## Adjusting thickness of a film with (11-20) faces to reach a chosen minimum direct gap for ZnGeN2 (R3m)

This search looks for the thickness of a film with (11-20) faces giving ZnGeN2 (R3m) a minimum direct gap of 0.32 eV, with a tolerance of 0.02 eV. Each run is a BLYP calculation in SIESTA. The crystal structures had been relaxed beforehand with PBE. Runs can only be done at 4.8, 6.4, 8.1 and 9.7 Å. Nothing in between is available.

First run at 4.8 Å: 0.83 eV. As the opening run used the end-most setting and the result was too high, the search can only go one way from here. 6.4 Å gave 0.79 eV. Right direction, too short a step. Moving on to 8.1 Å gives 0.45 eV. Going the right way, though not yet far enough. At 9.7 Å the result is 0.33 eV. That is near enough to 0.32 eV. Search finished after four runs.

For the record, every run described above, oldest first:

| thickness (Å) | minimum direct gap (eV) |
|---|---|
| 4.8 | 0.83 |
| 6.4 | 0.79 |
| 8.1 | 0.45 |
| 9.7 | 0.33 |